### Finding the share of Ge replaced by Sn that gives SiGe3O8 (C2) a chosen mean nearest-neighbour distance

The question now is at which share of Ge replaced by Sn the mean nearest-neighbour distance of SiGe3O8 (C2) reaches 1.70 Å, to within 0.01 Å. I answer it with PBEsol calculations in VASP. I can only run the calculation at 0, 33.3, 66.7 and 100 %, so I will restrict the search to these settings.

I begin at 100 %, which gives 1.90 Å. My first run used a setting at one end of the range, and the value came out too high. That leaves settings on one side only, so I try 33.3 % next, which gives 1.72 Å.

The last step went the right way but not far enough, so I go on to 0 %. This gives 1.70 Å. The result lies within the tolerance of the target, so I am done after three runs.